This section searches for the share of S replaced by As that gives Li3NbS4 (P-43m) a lattice parameter a of 6.078 Å, with a tolerance of 0.003 Å. All runs use r2SCAN, as implemented in VASP 6.6.1. Calculations are available only at 0, 6.25, 12.5 and 25 %.

A first calculation at 25 % gives 6.111 Å.

With the extreme setting already giving too high a value, only settings in one direction are left to test. Next is 12.5 %, with a result of 6.076 Å.

This run is within the tolerance, and the search concludes after two runs.

By interpolation, the setting for exactly 6.078 Å is about 13.21 %.